To find the pressure that gives Ag (hcp) a product of resistivity and mean free path of 8.04 ×10⁻¹⁶ Ω m² (within 0.01 ×10⁻¹⁶ Ω m²), I ran a series of PBEsol calculations in VASP. Runs can be set up at 0, 1.5, 3 and 4.5 GPa, but not at any setting other than these.

The first calculation is at 0 GPa and yields 8.19 ×10⁻¹⁶ Ω m². The first run used a setting at one end of the range, and its value came out too high. That leaves only the settings on one side, so the next run uses 1.5 GPa. It gives 8.12 ×10⁻¹⁶ Ω m². A straight line through the last two runs reaches the target at about 3.2 GPa. The nearest available setting is 3 GPa, which gives 8.04 ×10⁻¹⁶ Ω m². That is within tolerance of the target, so the search stops here.